We search 12 films that contain molybdenum for one with a surface energy of 2.52 J/m² (to within 0.07 J/m²), calculating candidates one by one with PET-OMat-S in UPET 0.3.1. Earlier calculations provide the following mean nearest-neighbour distances for the candidates.

```
candidate,crystal structure,film,mean nearest-neighbour distance (Å)
Ni4ReMo(100),C2/m,3.8 Å,2.519
MoSi3C4(11-20),P3m1,6.2 Å,1.837
W2Mo(010),Fmmm,9.0 Å,2.674
W4Mo(0001),R-3m,9.1 Å,2.612
TiMo2(001),Fmmm,6.6 Å,2.676
WMoN2(11-20),P6_3/mmc,5.6 Å,2.081
WMoSi2Ge2(110),C2/m,6.0 Å,2.577
WMo8(101),I4/mmm,8.9 Å,2.615
TaW2Mo2(100),C2/m,19.4 Å,2.691
PtMo(001),Pmma,14.7 Å,2.732
Nb3Co2Mo(110),Fmm2,6.4 Å,2.492
RuMoN2(11-20),P6_3/mmc,5.7 Å,2.039
```

Among films that contain molybdenum, a larger mean nearest-neighbour distance has mostly gone with a higher surface energy in earlier results. We use this to pick candidates.

The first candidate is WMoN2(11-20), with a surface energy of 1.82 J/m².

The value is too low, and Nb3Co2Mo(110), having a larger mean nearest-neighbour distance of 2.492 Å, is therefore examined. It gives 2.52 J/m².

The search ends here, since this crystal is the one that matches 2.52 J/m².